## Biaxial strain in the (001) plane and the band gap of Zr2HfTiO8 (I-42m)

This part of the data set records a search for the biaxial strain in the (001) plane that brings the band gap of Zr2HfTiO8 (I-42m) to 3.40 eV, to within 0.01 eV, using calculations with WC in ABINIT 10.8.3. The calculations start from crystal structures that had previously been relaxed with r2SCAN. Runs can be carried out at 0, +0.75, +1.5 and +2.25 % and at no other settings.

A first calculation at 0 % returns 3.48 eV.

The search began at one end of the settings, where the result turned out too high. Only one direction was left open after that, and the following run, at +1.5 %, gave 3.40 eV.

The result falls within the tolerance around the target 3.40 eV, which ended the search after two runs.